### Which of the crystals of four elements has the wanted volume per atom?

The goal here is to find, among 10 crystals of four elements, a crystal with a volume per atom of 10.4 Å³, within 0.5 Å³. Each candidate is calculated separately with LDA in GPAW.

The following table shows the known mean atomic mass of each candidate.

| candidate | structure | mean atomic mass (u) |
|---|---|---|
| Al4Ni2AgRu | P4/mmm | 54.3 |
| ZrHfGe2O8 | I-4 | 45.2 |
| MgCuPdSn | F-43m | 78.2 |
| Cs2RbBiF6 | Fm-3m | 67.4 |
| Sc2AsPO8 | I-4m2 | 27.0 |
| Zr2TaWSi4 | Pm | 82.4 |
| Ga2In2As3P | Pm | 78.1 |
| TaCoNiIr | Pmmm | 122.7 |
| BiSbTe2Se | R3m | 133.0 |
| NaLiCu2Se2 | P4mm | 52.5 |

For crystals of four elements, a higher mean atomic mass has mostly gone together with a larger volume per atom in earlier results, and this helps us decide which candidate to try.

The search starts with Al4Ni2AgRu, which gives 12.8 Å³.

That is too high. Moving to a lower mean atomic mass, we take ZrHfGe2O8, whose mean atomic mass is 45.2 u. Its result is 10.1 Å³.

ZrHfGe2O8 meets the target with 10.1 Å³, after two runs.